## Determination of the biaxial strain in the (0001) plane that sets the band gap of Na3Sb (P6_3/mmc)

The aim is to find the biaxial strain in the (0001) plane at which Na3Sb (P6_3/mmc) has a band gap of 1.025 eV, within 0.005 eV. The band gap is calculated with r2SCAN in GPAW. Runs are possible only at the following settings: -2, -1, 0, +1 and +2 %.

The first run, at 0 %, gives 0.981 eV. The result falls short of the target, and one run gives no direction. The second run, at +2 %, yields 0.918 eV. A straight line through the two latest results gives about -1.4 %. The nearest setting that can be used is -1 %. It gives 1.006 eV. Fitting a straight line to the last two results puts the target near -1.6 %. The run is made at -2 %, the nearest available setting, and gives 1.024 eV. The value is within the tolerance. The search ends.